Setting the transverse strain of SiC (R-3m) by strain along [11-20] under uniaxial stress

At which strain along [11-20] under uniaxial stress does the transverse strain of SiC (R-3m) reach 0.233 %, within 0.030 %? GFN1-xTB calculations in tblite answer this. Only the settings -1.6, -0.8, +0.8 and +1.6 % can be computed.

Starting at +1.6 %, the value is −0.330 %. It is known that a crystal that is stretched in one direction usually shrinks across it. The value so far is too low, so the search continues with −0.8 %, which yields 0.167 %.

That moved toward the target but fell short, so the search continues to −1.6 %, which gives 0.334 %. The search ends without a match. The neighbouring settings −1.6 % and −0.8 % give results on either side of 0.233 %, both outside the tolerance. −0.8 % comes closest, with 0.167 %. Linear interpolation puts the target at about −1.12 %.